### Pressure required for a target lattice parameter a in Ti2Pb2P3Cl3 (P-6m2)

The question addressed is at which pressure the lattice parameter a of Ti2Pb2P3Cl3 (P-6m2) comes to 6.221 Å, within 0.003 Å. It is answered with MACE-MPA-0 calculations in MACE 0.3.16. Calculations can be carried out at 0, 0.5, 1 and 1.5 GPa and at no other settings.

The first run, at 0.5 GPa, gives 6.243 Å. Because pressure usually shortens the lattice parameters, and the value so far is too high, the search was moved to 1.5 GPa. A value of 6.206 Å was found. By linear estimate, the target should be reached at about 1.09 GPa. The next run is therefore made at 1 GPa, which gives 6.222 Å. This lies within the tolerance of the target, and the search is stopped here.